The shear modulus of crystals that contain silicon and selection of a candidate with the target value

The aim was to find which of 8 crystals that contain silicon has a shear modulus of 46.27 GPa to within 1.00 GPa. Candidates were calculated one after another with the unnamed plane-wave code at the r2SCAN level.

For each candidate, the volume per atom obtained in earlier calculations is summarized in the table below.

```
candidate      structure  volume per atom (Å³)
Si7Ge                 Pm                  20.4
HfSiC2              P3m1                  13.1
HfSiS             P4/nmm                  16.6
MgSiAs2            I-42d                  23.4
Fe7RhRe4Si4        P-43m                  12.2
SiGe3Sn2            Imm2                  26.0
Si3As4             P-43m                  21.6
SiSn         zinc blende                  27.2
```

For crystals that contain silicon, earlier results indicate that the shear modulus is mostly lower when the volume per atom is larger. This relation was applied in selecting the candidates.

The first candidate was SiGe3Sn2, for which a shear modulus of 43.62 GPa was obtained.

The result lay below the target. Accordingly, a candidate with a smaller volume per atom was selected, namely MgSiAs2 (23.4 Å³), which gave 32.33 GPa.

The value for MgSiAs2 runs against the assumed trend and lies further from the target, which shows that more than the volume per atom is involved. Further candidates were considered. A crystal with a smaller volume per atom was required, since the result was too low. For Si3As4, with 21.6 Å³, the calculation yielded 46.67 GPa.

This crystal is therefore the one that was sought, and the search was ended.